### Matching a wanted minimum direct gap within crystals of space group I4_1/amd

Which of these 14 crystals of space group I4_1/amd comes to a minimum direct gap of 1.238 eV, within 0.200 eV? Each is calculated in turn with HSE06 using VASP 6.6.1. All structures were taken after a relaxation with PBE. For every candidate, the mean atomic mass is known in advance:

| candidate | mean atomic mass (u) |
|---|---|
| CsReO4 | 64 |
| HfO2 | 70 |
| GeO2 | 35 |
| LaVO4 | 42 |
| ZrO2 | 41 |
| BiVO4 | 54 |
| ZrTiO4 | 34 |
| ZrSiO4 | 31 |
| CsReSe4 | 106 |
| CsReS4 | 75 |
| NaBiS2 | 74 |
| NaLuO2 | 57 |
| SiO2 | 20 |
| ZrSnO4 | 46 |

For crystals of space group I4_1/amd, previous calculations show a trend: as the mean atomic mass rises, the minimum direct gap mostly falls. A higher mean atomic mass therefore suggests a smaller minimum direct gap.

We begin with ZrSiO4. Its minimum direct gap comes out as 6.639 eV. Since the value exceeds the target, CsReS4 follows, with a higher mean atomic mass of 75 u. It yields 1.889 eV. The result is above the target. We turn to CsReSe4, whose mean atomic mass is higher at 106 u, and obtain 1.182 eV. That settles the search: this crystal is the one wanted.